The goal was to find, among 13 crystals of space group Cmmm, a crystal with a net spin moment per atom of 0.638 μB, give or take 0.070 μB. Candidates were calculated one by one with PBEsol in SIESTA.

The table below shows the density of states near the Fermi level for every candidate, taken from earlier calculations.

```
candidate	DOS within 0.2 eV of the Fermi level (states/eV per atom)
MnAu5	0.368
Fe4Co5Pd	0.924
MnPt5	1.045
CrPbO4	0.383
Fe7Ni	0.972
CoNi3	1.354
MnNi5	1.152
AlFe2B2	0.450
Mn2FePd3	0.922
MnPd5	1.122
TaVO4	0.556
NbVO4	0.577
MnW	0.859
```

This rule held for crystals of space group Cmmm in earlier results: those with a higher density of states near the Fermi level mostly had a larger net spin moment per atom. It shaped the order of the search.

The calculation for CrPbO4, the first candidate, gave 0.332 μB. Since the value was below the target, TaVO4 was tried next, with a higher density of states near the Fermi level of 0.556 states/eV per atom. The result was 0.324 μB. Contrary to the rule of thumb, TaVO4 took the value further from the target. The density of states near the Fermi level alone did not decide the outcome, and the search continued. Since the value was below the target, NbVO4 was tried next, with a higher density of states near the Fermi level of 0.577 states/eV per atom. The result was 0.299 μB. The result for NbVO4 moved away from the target, against the rule of thumb, so the density of states near the Fermi level was not all that counted. The search went on. With the result too low, the next pick was MnW, whose density of states near the Fermi level was higher at 0.859 states/eV per atom. It gave 0.636 μB. This was the crystal in question, since its value lay within the tolerance of the target.